The question is which of 12 films with (110) faces that contain germanium has an ionisation energy of 5.511 eV, within 0.100 eV. The ionisation energy is calculated for one candidate at a time with PBEsol in GPAW.

Values of band gap, known for each candidate from previous calculations, are summarised in the following table.

```
candidate	crystal structure	film	band gap (eV)
SiGe2Sn(110)	I-42d	4.1 Å, H-capped	1.8
Na2ZnGeO4(110)	C222_1	10.9 Å	2.7
SiGeSn(110)	C2/m	7.9 Å, H-capped	1.6
Si2Ge(110)	C2/m	11.1 Å, H-capped	1.1
Ga2GeS(110)	I-42d	15.8 Å	0.9
GePbSeS(110)	Pmn2_1	7.6 Å	0.6
SiGe3(110)	C2/m	3.8 Å, H-capped	2.6
GeO2(110)	I-42d	9.0 Å	2.1
ZnGeP2(110)	I-42d	3.8 Å	1.3
GeSnTe2(110)	P4/mmm	12.2 Å	0.3
CdGeP2(110)	I-42d	10.1 Å	0.9
NaTlGeF6(110)	F-43m	11.7 Å	5.1
```

The candidates were chosen with the help of a trend seen in earlier results for films with (110) faces that contain germanium: where the band gap is larger, the ionisation energy is mostly higher as well.

The search is started with SiGe2Sn(110). Its ionisation energy is found to be 4.929 eV. The value lies below the target, and a candidate with a larger band gap is taken: SiGe3(110) (2.6 eV), which gives 5.451 eV. The target of 5.511 eV is met within the tolerance, so this crystal is the one that was looked for.